Which biaxial strain in the (0001) plane gives WMoS4 (R3m) the right effective hole mass

We want to find the biaxial strain in the (0001) plane at which WMoS4 (R3m) has an effective hole mass of 0.547 mₑ, give or take 0.006 mₑ. To get there, we run PBE+D3(BJ) in VASP 6.6.1. We can only run it at 0, +1, +2 and +3 %, so those are the settings to pick from.

Our first run is at +1 %, and it comes out at 0.610 mₑ.

The value is above the target, but one run doesn't tell us which way to move. At +3 % we get 0.549 mₑ.

That's on target: +3 % gives 0.549 mₑ, and it took two runs in total.